Screening of crystals of three elements for a prescribed mean nearest-neighbour distance

Sought is the crystal among 10 crystals of three elements with a mean nearest-neighbour distance of 1.462 Å, within 0.040 Å. The mean nearest-neighbour distance is calculated one candidate at a time with LDA in CP2K. The following table gives the mean atomic mass of each candidate, known in advance.

```
candidate,structure,mean atomic mass (u)
B4SbN3,Pmm2,25.9
V2Ge2Te5,P-3m1,98.3
Mo2TeS3,P-6m2,69.3
Al10CoMo,R-3,35.4
Zn2CdO3,P3m1,48.5
TiSnO4,I4_1md,38.4
KNa2Sb,Heusler,51.7
AlB2Sb3,Fmm2,69.0
Ni2SiO4,spinel,29.9
Sn4Se3S5,R3m,72.7
```

For crystals of three elements, earlier calculations indicate that the mean nearest-neighbour distance is mostly larger where the mean atomic mass is higher. Candidates are selected with this in mind.

TiSnO4 is calculated first, giving 1.949 Å. The result is too high. Ni2SiO4, whose mean atomic mass is lower at 29.9 u, follows and gives 1.756 Å. This is too high, so a crystal with a lower mean atomic mass is taken next: B4SbN3, with 25.9 u. It gives 1.475 Å. The crystal sought is thus identified after three runs.